## Selection among crystals that contain antimony by estimated Vickers hardness

This entry searches 14 crystals that contain antimony for an estimated Vickers hardness of 5.4 GPa. A deviation of 0.1 GPa is accepted. Each candidate is calculated in turn with PET-OMat-S in UPET. The formation energy of every candidate is known from earlier calculations. It is listed below.

| candidate | structure | formation energy (eV/atom) |
|---|---|---|
| Al2In3Sb2As3 | R3m | −0.2003 |
| In8SbAs2P5 | R3m | −0.1927 |
| Ga7Sb2As2P3 | R3m | −0.2622 |
| AlIn2SbP2 | Imm2 | −0.2184 |
| GaIn2SbAs2 | Imm2 | −0.2102 |
| GaIn5Sb5As | Cm | −0.1160 |
| Al2InSb3 | P3m1 | −0.1184 |
| Al2Ga5InSb2P6 | Fmm2 | −0.3331 |
| GaIn6SbAs6 | R3m | −0.2239 |
| Al2GaSbP2 | Cm | −0.3752 |
| Al6GaSb7 | I-4m2 | −0.1454 |
| Al4SbAsP2 | R3m | −0.4163 |
| Al5SbAs3P | Cm | −0.4216 |
| AlGa6InSb8 | F-43m | −0.1287 |

For crystals that contain antimony, the formation energy and the estimated Vickers hardness tend to move in opposite directions. A higher formation energy usually means a lower estimated Vickers hardness. The search uses this pattern.

The search starts with GaIn6SbAs6. The result is 3.9 GPa.

This is below the target. The next candidate should have a lower formation energy. The choice is Al2GaSbP2 (−0.3752 eV/atom), which gives 6.0 GPa.

The last two results, joined by a straight line, suggest a formation energy of about −0.3320 eV/atom. Among those left, Al2Ga5InSb2P6 (−0.3331 eV/atom) is closest, and it gives 5.7 GPa.

The linear estimate from the last two results is a formation energy of roughly −0.2910 eV/atom. Ga7Sb2As2P3, with −0.2622 eV/atom, is the closest of those left, and its result is 5.4 GPa.

This result meets the target of 5.4 GPa. The search ends with this crystal.